# Which of the crystals of two elements has the wanted minimum direct gap

We look for a crystal with a minimum direct gap of 1.003 eV, allowing 0.100 eV. There are 13 candidates, all crystals of two elements. The calculations use WC in Quantum ESPRESSO 7.5, one candidate at a time. Before these calculations, the structures were relaxed with r2SCAN.

Each candidate's mean atomic mass is known in advance. It is given below.

```
candidate        mean atomic mass (u)
CdS (wurtzite)                   72.2
Ta2O5 (Cmmm)                     63.1
B2O3 (P3_121)                    13.9
Zr3N4 (R-3m)                     47.1
MgS (wurtzite)                   28.2
SnO2 (Pbcn)                      50.2
BaO2 (I4/mmm)                    56.4
GeO2 (Pbcn)                      34.9
ZrO2 (P4_2/mnm)                  41.1
ZnS (P6_3mc)                     48.7
In2O3 (R-3c)                     55.5
OsP2 (Pnnm)                      84.1
CdS (NiAs type)                  72.2
```

Earlier results for crystals of two elements show that a higher mean atomic mass mostly goes with a smaller minimum direct gap. We use this to choose.

In2O3 is calculated first. Its minimum direct gap is 1.124 eV.

The value is too high. A higher mean atomic mass should help, so we try BaO2 (56.4 u). It gives 2.139 eV.

The result for BaO2 moved away from the target. This goes against the rule of thumb. So the mean atomic mass is not all that counts. The search goes on. To bring the value down, a crystal with a higher mean atomic mass is chosen. This is CdS (wurtzite) (72.2 u), which gives 0.997 eV.

This crystal fits. The search stops here.